### Which of the crystals that contain nickel comes closest to a target longitudinal speed of sound?

The task is to find, among 11 crystals that contain nickel, one whose longitudinal speed of sound is 5.46 km/s to within 0.10 km/s. Each candidate is calculated in turn with MACE-MPA-0 in MACE 0.3.16. We start from known values. The mean nearest-neighbour distance of each candidate has been calculated before, and the table shows the results.

```
candidate  structure  mean nearest-neighbour distance (Å)
NiO             R-3m                                2.125
FeNiPdPt      P4/mmm                                2.623
Ti5Ni3        P4/mmm                                2.616
NiPtSi          P3m1                                2.346
NiRu5          P-6m2                                2.618
Fe3NiAsP      Pmn2_1                                2.267
AlNi2Si       P4/mmm                                2.464
Ni7Si4         P-6m2                                2.318
NiSn2          P-3m1                                2.621
Ni2SiGe       Pmn2_1                                2.316
Li6NiPb2       P-62m                                2.741
```

Since earlier results for crystals that contain nickel show the longitudinal speed of sound mostly falling as the mean nearest-neighbour distance rises, we choose candidates with this in mind.

Starting with NiO, we find a longitudinal speed of sound of 7.41 km/s. Since the value is too high, we look for a larger mean nearest-neighbour distance. NiPtSi, at 2.346 Å, gives 4.47 km/s. From a straight line through the last two results we estimate a mean nearest-neighbour distance of 2.272 Å. The nearest candidate left is Fe3NiAsP, with 2.267 Å, giving 5.14 km/s. Let us take stock. The rule behind the search, applied to the results we have, says the wanted crystal should have a mean nearest-neighbour distance from 2.125 Å to 2.267 Å. Checking the untried candidates shows that none has a value there. The search therefore finishes without a match, and the closest result is still Fe3NiAsP's, at 5.14 km/s.